The aim is to find, among 11 crystals of space group P-3m1, one with an elastic constant C33 of 195 GPa to within 10 GPa. Each candidate is calculated in turn with PBEsol in GPAW. Earlier calculations give the volume per atom of each candidate:

```
candidate  volume per atom (Å³)
SiSn                     26.428
KTlCl2                   30.890
SnPb2Se3                 27.586
LiMg2                    21.641
Ta2NbC3                  10.966
SnPb2Te2S                29.747
CdAg2S2                  19.120
Cd3Pd2                   19.073
K2BaS2                   31.674
ScIn2N3                  12.035
Mg3As2                   21.005
```

In earlier results for crystals of space group P-3m1, the volume per atom and the elastic constant C33 mostly moved in opposite directions, with a larger volume per atom matching a lower elastic constant C33. This informs which candidate comes next.

The calculation for SnPb2Se3, the first candidate, yields an elastic constant C33 of 78 GPa. Too low. The next choice is LiMg2, whose volume per atom of 21.641 Å³ is smaller, and its result is 62 GPa. The result for LiMg2 moved away from the target, against the rule of thumb, so the volume per atom is not all that counts. The search continues. Since the value is below the target, we turn to Cd3Pd2, with a smaller volume per atom of 19.073 Å³. It returns 194 GPa. With this, the crystal that was looked for is found.